**A minimum direct gap target and a screen of crystals of three elements**

To find a crystal among 14 crystals of three elements with a minimum direct gap of 1.72 eV (within 0.07 eV), I calculated candidates one at a time using PBEsol in FLEUR MaX-R8.1. The table lists the known mean atomic mass for each candidate.

| candidate | structure | mean atomic mass (u) |
|---|---|---|
| KAlO2 | Fd-3m | 24.5 |
| Mg2AsI | R3m | 62.6 |
| Ga2BP3 | P3m1 | 40.5 |
| ZnCdSe2 | R3m | 83.9 |
| K4BeSb2 | R-3m | 58.4 |
| YAlN2 | R-3m | 36.0 |
| Al2GaP3 | P3m1 | 36.1 |
| BaMg2P2 | P-3m1 | 49.6 |
| Cs2PtCl6 | Fm-3m | 74.8 |
| Mg4TeSe3 | P3m1 | 57.7 |
| InAlSb2 | R3m | 96.3 |
| CdHg2Te3 | C2 | 149.4 |
| La4S3O3 | P2/m | 70.0 |
| SrTiO3 | Amm2 | 36.7 |

The choice is guided by a trend seen in earlier results for crystals of three elements: a higher mean atomic mass mostly goes with a smaller minimum direct gap. I began with La4S3O3 and got a minimum direct gap of 1.22 eV. That is too low, so a crystal with a lower mean atomic mass comes next: BaMg2P2, whose mean atomic mass is 49.6 u. It gives 1.71 eV. This one is within tolerance: BaMg2P2 at 1.71 eV. That makes two runs in all.